Sought: the share of Os replaced by Ru that brings the longitudinal speed of sound of TiOs (CsCl type) to 5.97 km/s, within 0.04 km/s. Each run uses PBEsol in VASP. The available settings are 0, 33.3, 66.7 and 100 %. No other setting can be run.

First, 100 %: the run gives 6.66 km/s. The first run used the setting at one end of the range, and its result was too high. Only settings on one side remain, so the next run used 33.3 %, which gave 5.99 km/s. This is within the tolerance. The search is complete after two runs.